Finding a match for a given minimum direct gap in crystals of space group R32

There are 11 crystals of space group R32. We need one with a minimum direct gap of 5.17 eV within 0.20 eV. Each candidate is run separately with PBE in VASP.

Mean nearest-neighbour distance for each candidate, known from earlier calculations:

```
candidate   mean nearest-neighbour distance (Å)
RbCd2BO3F2                                1.911
MgSiO3                                    1.856
BaSc2ZrO6                                 2.075
Al5InN6                                   1.922
CeGa2PbO6                                 2.074
RbLiNb2O6                                 2.126
YAl5N6                                    1.935
CeIn2PbO6                                 2.182
SiO2                                      1.629
CeAl2PbO6                                 2.018
Sc2PbB2S7                                 2.046
```

Earlier results on crystals of space group R32 are used here. In that group, the minimum direct gap is mostly smaller where the mean nearest-neighbour distance is larger.

Start: CeIn2PbO6, with a minimum direct gap of 0.66 eV. Below target. Next candidate: MgSiO3, whose mean nearest-neighbour distance is smaller at 1.856 Å. Result: 5.08 eV. That matches the target of 5.17 eV. This is the crystal sought.